We searched 11 crystals that contain copper for one with a band gap of 2.328 eV, to within 0.050 eV. Candidates were calculated one after the other with evGW0@PBEsol in VASP 6.6.1. The geometries entering these calculations come from a prior relaxation with HSE06.

We list below the mean atomic mass of all candidates, which is known beforehand.

```
candidate,mean atomic mass (u)
AlCuTe2 (I-42d),86.4
Cu3As (ReO3 type),66.4
CuBSeS (I2_12_12_1),46.3
Cu3P (ReO3 type),55.4
AlCuTe2 (Pmn2_1),86.4
AlCuTe2 (P-4m2),86.4
Al2CuAuSe4 (I-4),78.8
GaCuO2 (R-3m),41.3
CuBSeS (P-4),46.3
ZnGa2CdCu2S6 (P1),53.1
AlCuSe2 (I-42d),62.1
```

Earlier results for crystals that contain copper show that those with a higher mean atomic mass mostly have a smaller band gap. We use this to guide the choice of candidates.

We started with AlCuTe2 (P-4m2), which gives 1.520 eV. The value lies below the target. A crystal with a lower mean atomic mass is therefore next: AlCuSe2, whose mean atomic mass is 62.1 u. It gives 2.079 eV. Fitting a straight line to the last two results gives a mean atomic mass of about 51.3 u for the target. The next candidate is ZnGa2CdCu2S6 (53.1 u), the nearest one remaining, which gives 1.302 eV. With ZnGa2CdCu2S6, the result went the wrong way, which means the mean atomic mass is not all that counts. We nevertheless continue the search. Since the result is too low, we moved to a lower mean atomic mass and calculated GaCuO2 (41.3 u), obtaining 2.323 eV. This crystal therefore meets the requirement, and no further candidates need to be calculated.